**Adjusting biaxial strain in the (0001) plane to reach a chosen volume per atom in NbP (WC type)**

The question addressed is which biaxial strain in the (0001) plane gives NbP (WC type) a volume per atom of 15.716 Å³ to within 0.010 Å³. The answer comes from a series of PET-OMAD-S calculations in UPET 0.3.1. The available settings are 0, +0.5, +1 and +1.5 %, and runs at any other setting are not possible.

The initial run is made at 0 % and returns 15.534 Å³. The latest result is too low. The next setting is taken from the side indicated by the fact that stretching a crystal usually gives it more volume, so the search proceeds to +1 %, where the value is 15.723 Å³. The result is within the tolerance, so the workflow accepts it and stops the search. The runs, when interpolated, put the setting for exactly 15.716 Å³ at roughly +0.963 %.